Calculations with PBE in VASP were used to find the biaxial strain in the (0001) plane at which the strain normal to the plane of ZnCdTe2 (P3m1) came to 0.631 %, to within 0.060 %. Runs were available for -1, -0.5, +0.5 and +1 %, and only for these.

The search began at −0.5 %, which gave 0.303 %. It is known that a crystal that is stretched in a plane usually gets thinner across it. With the value too low, −1 % was chosen next and gave 0.612 %. This was within the tolerance, and the search ended after two runs.